We want the pressure at which the lattice parameter c of Al3GaB2N6 (P3m1) reaches 14.2653 Å, within 0.0090 Å, and we find it with PBEsol calculations in VASP 6.6.1. Here the calculations cover 0, 4, 8 and 12 GPa and no other settings.

We start at 0 GPa and get 14.4514 Å.

Right now we are too high. Here the physics helps: pressure usually shortens the lattice parameters. That points us to 4 GPa, which gives 14.3867 Å.

Fitting a straight line to the last two results, we land at roughly 11.5 GPa. The closest setting is 12 GPa, and there we get 14.2707 Å.

With 14.2707 Å at 12 GPa, we meet the target of 14.2653 Å and stop.